# Among crystals that contain antimony, a crystal with the right mean nearest-neighbour distance

Calculations with PBEsol in the unnamed code, one candidate at a time, are used to find which of 14 crystals that contain antimony has a mean nearest-neighbour distance of 1.94 Å, allowing 0.03 Å. For every candidate, the mean atomic mass is known in advance and given in the following table.

\begin{tabular}{lr}
\hline
candidate & mean atomic mass (u) \\
\hline
Al2Ga3SbN6 (P3m1) & 39.08 \\
Ga3SbAsP (P3m1) & 72.80 \\
Nb3Sb2 (R-3m) & 104.45 \\
AlGaSbN (P3m1) & 58.12 \\
ZrTi3Co4Sb4 (P-43m) & 79.80 \\
GeSb2Te2S2 (I-4m2) & 90.78 \\
Ga3Sb2P (I-4m2) & 80.61 \\
Ni3Sn2Sb2 (C2/m) & 93.86 \\
Zn3Ga3SbAs2S3 (Cm) & 64.42 \\
Ba2SbPO6 (Fm-3m) & 52.34 \\
Sr2CaMgCu4Sb4 (C2/m) & 81.74 \\
InSbAsN (P3m1) & 81.38 \\
In4SbAs2P (R3m) & 95.23 \\
Cu3SbSe4 (I-42m) & 78.54 \\
\hline
\end{tabular}

Among crystals that contain antimony, the mean atomic mass and the mean nearest-neighbour distance tend to rise together in earlier results, so a higher mean atomic mass points to a larger mean nearest-neighbour distance. This helps decide where to look. To start with, Ba2SbPO6 is calculated and gives 2.03 Å. Being too high, the result points towards a lower mean atomic mass, so Al2Ga3SbN6 is tried next. Its mean atomic mass is 39.08 u, and it yields 1.95 Å. The result sits close enough to the target to settle the matter, and the search ends with this crystal after two runs.